Target: a density of 4.77 g/cm³ for InP (zinc blende), within 0.03 g/cm³. Calculations with PBEsol in Quantum ESPRESSO 7.5 search over share of In replaced by B. Available settings for runs: 0, 25, 50, 75 and 100 %, and none in between.

Starting at 100 % gives 3.00 g/cm³. The first run sat at the edge of the settings and fell short. Only one side is left to try. 75 % comes next and yields 3.86 g/cm³. A linear estimate from the last two runs puts the target near 49 %. The closest setting, 50 %, yields 4.45 g/cm³. A straight line through the last two runs reaches the target at about 36 %. The nearest available setting, 25 %, gives 4.71 g/cm³. The last step went the right way but not far enough. At 0 %, further on, the result is 4.78 g/cm³. With 4.78 g/cm³ at 0 %, the target of 4.77 g/cm³ is met after five runs. Between runs, interpolation places exactly 4.77 g/cm³ near 3.6 %.